**The strain along [11-20] under uniaxial stress at which SiTe2 (CdI2 type) reaches a chosen Fermi velocity**

The question is which strain along [11-20] under uniaxial stress gives SiTe2 (CdI2 type) a Fermi velocity of 4.91 ×10⁵ m/s, to within 0.01 ×10⁵ m/s, and it is answered by rVV10 calculations in the unnamed code. Here the available settings are -2, -1, 0, +1 and +2 %, and results exist for no others.

The search opens with a run at +2 %, which gives 4.80 ×10⁵ m/s. We started at one end of the available settings, and the value there is too low. Only the settings on the opposite side can help, so the next run uses 0 % and yields 5.04 ×10⁵ m/s. The linear estimate from the last two runs is about +1.1 %, so the next run is at the nearest available setting, +1 %. It gives 4.91 ×10⁵ m/s. This meets the target of 4.91 ×10⁵ m/s within the tolerance, which ends the search.